**Locating the pressure at which Te2SO9 (Cmmm) attains a given lattice parameter c**

The pressure at which the lattice parameter c of Te2SO9 (Cmmm) attains 3.72 Å, within 0.01 Å, was located by means of PBE calculations in VASP. Runs are available at 0, 4, 8 and 16 GPa and at no other settings.

The search started at 0 GPa, where the value obtained was 3.80 Å.

It is known that pressure usually shortens the lattice parameters. With the current value too high, the search moved to 8 GPa, where the result was 3.72 Å. With this value inside the tolerance, the search was concluded.